The question is which of 9 films that contain selenium has an electron affinity of 3.16 eV. A tolerance of 0.05 eV is allowed. Each candidate is calculated one at a time with PBE in CP2K.

The band gaps below are taken from earlier calculations, one per candidate.

```
candidate	crystal structure	film	band gap (eV)
Zn2SeS(10-10)	P6_3mc	3.4 Å	2.3
Zn2TeSe(11-20)	P3m1	4.2 Å	2.7
Ti3Se4(0001)	P6_3/m	5.3 Å	0.2
PtSnSe(001)	P2_13	9.5 Å	0.5
Mg2Zn3SnSe3S3(10-10)	P31m	12.1 Å	1.5
BaSeS(010)	Cc	9.8 Å	1.2
Cd2SeS(11-20)	P3m1	6.4 Å	1.9
InCuSe2(11-20)	R3m	8.3 Å	0.3
CdHgTeSe(11-20)	–	9 Å, Te at the surface	1.2
```

For films that contain selenium, band gaps and electron affinities mostly move in opposite directions in earlier results. So a larger band gap points to a smaller electron affinity. The choice follows this rule. InCuSe2(11-20) is calculated first. Its electron affinity is 4.60 eV. The value is too high. We choose Zn2SeS(10-10), whose band gap is larger, at 2.3 eV. It returns 3.57 eV. Too high. The next candidate needs a larger band gap. We take Zn2TeSe(11-20), at 2.7 eV. The result is 3.13 eV. This crystal fits. The search is complete after three runs.